This part of the work searches over number of layers for PtS2 (CdI2 type) until its band gap matches 0.50 eV to within 0.07 eV, using PBEsol calculations in SIESTA 5.4.2. All geometries come from an earlier relaxation with PBE+D3(BJ). Runs are only possible at 1, 2, 3 and 4 layers.

At 4 layers, the starting point, the result is 0.34 eV. A value that is too low from the very end of the range narrows things down to one side. Our next run therefore used 2 layers, and it returned 0.72 eV. With the target somewhere between the runs at 2 layers and 4 layers, we picked 3 layers, which lies between them. It comes out at 0.51 eV. With 0.51 eV at 3 layers, the target of 0.50 eV is met, and we stop there after three runs.